Finding the biaxial strain in the (111) plane that gives Hf3TiN4 (Pm-3m) a chosen volume per atom

Let me now determine at which biaxial strain in the (111) plane the volume per atom of Hf3TiN4 (Pm-3m) equals 11.277 Å³ to within 0.010 Å³. I calculate it with SevenNet-0, running SevenNet 0.13.0. The runs I have available cover -1, 0, +1 and +2 % and nothing in between.

To start, I take +2 % and get 11.432 Å³. Since the value is too high and stretching a crystal usually gives it more volume, I shift to +1 %. The result there is 11.357 Å³. Drawing a straight line through the last two results, I expect the target near −0.1 %. I take the closest available setting, 0 %, and get 11.282 Å³. The result lies within the tolerance of the target, so I am done after three runs.